We are given 11 crystals of space group Imm2 and wish to find one whose transverse speed of sound lies within 0.09 km/s of 3.27 km/s. The transverse speed of sound is computed for a single candidate at a time, with PET-OMat-S in UPET. We start from the following table, which gives the known mean atomic mass of each candidate.

```json
[
  {"candidate": "TaNbAl2O8", "mean atomic mass (u)": 37.98},
  {"candidate": "Hg3TeSeS", "mean atomic mass (u)": 140.07},
  {"candidate": "Ta5CrC3N3", "mean atomic mass (u)": 86.23},
  {"candidate": "AlGaInP3", "mean atomic mass (u)": 50.74},
  {"candidate": "TaNbSb2", "mean atomic mass (u)": 129.34},
  {"candidate": "ZrHf2CN2", "mean atomic mass (u)": 81.37},
  {"candidate": "Au2GeSe3", "mean atomic mass (u)": 117.25},
  {"candidate": "GaIn4P5", "mean atomic mass (u)": 68.39},
  {"candidate": "Ta2W2CN3", "mean atomic mass (u)": 97.95},
  {"candidate": "GaIn2Sb2As", "mean atomic mass (u)": 102.97},
  {"candidate": "Ta2AsP", "mean atomic mass (u)": 116.95}
]
```

Among crystals of space group Imm2, a higher mean atomic mass has mostly gone with a lower transverse speed of sound in earlier results, and this guides which candidate to try.

Take GaIn4P5 first. Its calculated transverse speed of sound is 2.73 km/s. The result is below the target. The next candidate should have a lower mean atomic mass, and AlGaInP3, at 50.74 u, gives 3.30 km/s. So this is the crystal we were seeking, and no further candidates need be examined.